### Search for a specified longitudinal speed of sound in crystals that contain ruthenium

The aim is to find, among 13 crystals that contain ruthenium, one whose longitudinal speed of sound equals 5.05 km/s within 0.09 km/s. Candidates are calculated one at a time with PET-OMAD-S, using UPET 0.3.1.

For each candidate, the volume per atom from earlier calculations is given below.

| candidate | volume per atom (Å³) |
|---|---|
| Al2RuOs (P4/mmm) | 13.29 |
| RuTeSe (Pmn2_1) | 20.31 |
| YRu2Si2 (I4/mmm) | 16.23 |
| LaRu2P2 (I4/mmm) | 17.07 |
| In2Ru (Fddd) | 17.98 |
| VRuSi (half-Heusler) | 15.04 |
| Hf2Ru3MoSi3 (Amm2) | 14.75 |
| Nb2CuRu (P4/mmm) | 15.13 |
| Al3NiRhRu (P4mm) | 12.69 |
| Ba2RuH6 (Fm-3m) | 13.96 |
| Ti2NbRu3 (Cmmm) | 14.60 |
| TiRu (CsCl type) | 14.10 |
| HfTiRuN3 (P3m1) | 10.04 |

Among crystals that contain ruthenium, a larger volume per atom mostly goes with a lower longitudinal speed of sound, according to earlier results. The search uses this trend.

The first candidate is YRu2Si2, with a calculated longitudinal speed of sound of 5.86 km/s. Being above the target, the result calls for a larger volume per atom. The next candidate, In2Ru at 17.98 Å³, gives 4.34 km/s. A straight line through the last two results puts the target at a volume per atom of about 17.16 Å³. Of the remaining candidates, LaRu2P2 comes nearest (17.07 Å³), and it gives 5.00 km/s. It is the crystal that was looked for, and the search ends here.